Calculations with r2SCAN+rVV10 in the unnamed code search 14 crystals that contain antimony for a volume per atom of 23.323 Å³, within 0.700 Å³. One candidate is calculated at a time.

The mean atomic mass of each candidate is already known. It is listed below.

| candidate | mean atomic mass (u) |
|---|---|
| GeBi3SbTe7 (P3m1) | 143 |
| Pb2Sb2O5 (P-3m1) | 82 |
| Ge2Sb2O5 (P-3m1) | 52 |
| In4Sb2Te8S (C2/m) | 117 |
| GeBi3SbS7 (P3m1) | 87 |
| Sr2Ca2BiSbO (I4mm) | 86 |
| GeSb2Te2S2 (R3m) | 91 |
| InNi4Sn2Sb (I4/mmm) | 89 |
| CdAuSb (P4/nmm) | 144 |
| ScGeSb3S7 (P3m1) | 59 |
| In2B4Sb3N3 (P3m1) | 57 |
| Li2BiSbO6 (R3) | 44 |
| SnSb2Te2Se2 (R3m) | 111 |
| InAu4Sn2Sb (I4/mmm) | 158 |

The search was guided by earlier results for crystals that contain antimony. In these, the volume per atom is mostly larger where the mean atomic mass is higher.

First, CdAuSb is tried. It gives a volume per atom of 24.784 Å³.

The value is too high. The search moves to a lower mean atomic mass. GeBi3SbTe7, with 143 u, gives 33.014 Å³.

Contrary to the rule of thumb, GeBi3SbTe7 gives a result further from the target. The mean atomic mass does not account for everything. The search continues. Since the value is too high, we try GeSb2Te2S2, which has a lower mean atomic mass of 91 u. Result: 26.959 Å³.

A straight line through the two latest results points to a mean atomic mass near 60 u. ScGeSb3S7 has a mean atomic mass of 59 u, the closest among those left. The result is 22.907 Å³.

This crystal is therefore the one sought.